A survey of crystals that contain magnesium for a prescribed band gap

Among 11 crystals that contain magnesium, a crystal is sought with a band gap of 2.36 eV, within a tolerance of 0.20 eV. The band gap of each candidate is calculated in turn with HSE06, using VASP. The geometries were not optimised in this step, having previously been relaxed with r2SCAN.

For each candidate, the mean atomic mass is already available and is listed below.

| candidate | mean atomic mass (u) |
|---|---|
| MgSn2Pb3Se6 (P3m1) | 113.10 |
| Na2Mg2SbP (P4mm) | 41.22 |
| MgO (zinc blende) | 20.15 |
| Mg3AsP (Cmme) | 35.76 |
| Mg6ZnO7 (I4/mmm) | 23.09 |
| MgO (wurtzite) | 20.15 |
| Mg2ScNbO6 (P4/mmm) | 28.25 |
| MgGeSnS3 (P3m1) | 51.97 |
| Mg5HgO6 (P4/mmm) | 34.84 |
| MgCdSe2 (I-42d) | 73.66 |
| MgBi2O6 (P-42_1m) | 59.81 |

The choice is guided by a trend in earlier results for crystals that contain magnesium: those with a higher mean atomic mass mostly show a smaller band gap.

Mg3AsP is calculated first and gives 1.17 eV. Being too low, this value points to a crystal with a lower mean atomic mass. MgO (wurtzite), with 20.15 u, is calculated next and gives 5.15 eV. A straight line through the last two results places the target at a mean atomic mass of about 31.09 u. Of the remaining candidates, Mg2ScNbO6 comes closest, with 28.25 u, and gives 2.36 eV. With this value, the crystal meets the target of 2.36 eV and the search is complete after three runs.